Solution sheet: pressure and the lattice parameter b of MnCuO2 (P-1)

The target is a lattice parameter b of 3.058 Å for MnCuO2 (P-1), within 0.003 Å. The setting to vary is the pressure. Each run uses r2SCAN in VASP. The choice of setting is limited to 0, 1.5, 3 and 4.5 GPa.

The first run is at 0 GPa. It gives 3.130 Å. The result is too high. Recall that pressure usually shortens the lattice parameters. We therefore try 1.5 GPa and get 3.104 Å. A linear estimate from the last two runs gives about 4.2 GPa. The closest setting we can use is 4.5 GPa. The result is 3.060 Å. The result is close enough to 3.058 Å. The search ends after three runs.

All runs described above are listed here in order.

```
pressure (GPa)  b (Å)
0               3.130
1.5             3.104
4.5             3.060
```